### Search over share of Ti replaced by Hf for a chosen maximum atomic spin moment of Ti3CrN4 (P4/mmm)

The maximum atomic spin moment of Ti3CrN4 (P4/mmm) was to be brought to 2.88 μB, within 0.02 μB, by choosing the share of Ti replaced by Hf. Each run used r2SCAN in VASP. Runs were possible only at 0, 16.7, 50, 83.3 and 100 %.

The search started at 16.7 %, which gave 2.73 μB.

The value was below the target. With a single run the direction was unknown, so a second run followed at 83.3 %, giving 3.05 μB.

The last two results, joined by a straight line, pointed to about 48 %. The nearest setting was 50 %, which gave 2.88 μB.

The result fell inside the tolerance, so no further runs were made. The search took three runs.